### Finding the isotropic strain that gives Ti3Al (P6_3/mmc) the right volume per atom

This search looks for the isotropic strain that brings the volume per atom of Ti3Al (P6_3/mmc) to 16.39 Å³, to within 0.03 Å³, using PBE in the unnamed code. Because runs can only be performed at -0.77, -0.6, 0 and +5.76 %, the question comes down to choosing among these settings.

The first run, at 0 %, gives 16.69 Å³. It is known that a stretched lattice has more volume per atom. Since the value found so far is too high, the search shifts accordingly to -0.6 %, where the result is 16.39 Å³. The result sits close enough to the target to count as a hit, and the search finishes after two runs.